Which of 12 crystals of space group Pmm2 has a Debye temperature of 694.9 K, within 10.0 K? Candidates were calculated one after another with PET-MAD-S 1.6 in UPET 0.3.1.

Values of the volume per atom from earlier calculations are available for all candidates and are collected in the table below.

\begin{tabular}{lr}
\hline
candidate & volume per atom (Å³) \\
\hline
TiWCN & 10.20 \\
AlGa3BiSb3 & 29.80 \\
AlGa5As4P2 & 21.95 \\
GaIn5BiP5 & 26.50 \\
Mg3CdTe3S & 30.88 \\
Ca2Li2AsP & 20.59 \\
Ba2Li2AsP & 26.29 \\
InSbAsP & 24.13 \\
Sr2Li2AsP & 23.31 \\
InCuSeS & 22.84 \\
AlGaIn2SbAs3 & 26.99 \\
TiNbMo2Si4 & 14.91 \\
\hline
\end{tabular}

Guided by earlier results for crystals of space group Pmm2, candidates were chosen on the basis that a larger volume per atom mostly goes with a lower Debye temperature among them.

The first candidate, Mg3CdTe3S, gives a Debye temperature of 202.8 K. Next, TiWCN was chosen for its smaller volume per atom of 10.20 Å³, since the previous value was too low. It yields 695.8 K. Accordingly, this is the crystal being sought, found after two runs.